Crystals that contain selenium: selection by density

This entry seeks a crystal with a density of 4.731 g/cm³, within 0.100 g/cm³, among 11 crystals that contain selenium. Each candidate is calculated in turn with CHGNet 0.3.0+D3(BJ), using the chgnet package. For all candidates the mean atomic mass is available in advance:

| candidate | mean atomic mass (u) |
|---|---|
| SiSeS (P3m1) | 46 |
| InSe (P-6m2) | 97 |
| Ga4In4Se7S (Pm) | 83 |
| HfSn3Se8 (P-3m1) | 97 |
| W3MoSe5S3 (P3m1) | 95 |
| Ga2SeS (P-3m1) | 63 |
| Cd2SeSO8 (Amm2) | 39 |
| HfSeS (P3m1) | 97 |
| Ga4Se3S (P3m1) | 68 |
| In4SeS5 (C2) | 70 |
| Al2SeS (P-6m2) | 41 |

For crystals that contain selenium, earlier calculations indicate that the density is mostly higher where the mean atomic mass is higher. The selection of candidates follows this trend.

The first candidate is Ga4Se3S, with a density of 4.943 g/cm³.

The result exceeds the target. The next candidate is therefore Ga2SeS, whose mean atomic mass is lower at 63 u, and it yields 4.660 g/cm³.

As the value meets the target of 4.731 g/cm³ within the tolerance, the search ends with this crystal.